For GaAs (zinc blende), the pressure that brings the band gap to 0.63 eV within 0.03 eV was sought through calculations with PBEsol in VASP 6.6.1. No settings other than 0, 2, 4 and 6 GPa can be used in the calculations.

Initially, a value of 0.43 eV was obtained at 0 GPa. With the first run placed at the end of the range and its value found to be too low, the settings on one side were excluded. The calculation at 4 GPa followed and gave 0.81 eV.

By a linear estimate, the target is reached at about 2.1 GPa. The run at the nearest setting, 2 GPa, yielded 0.63 eV. This result is within the tolerance, so the search was concluded.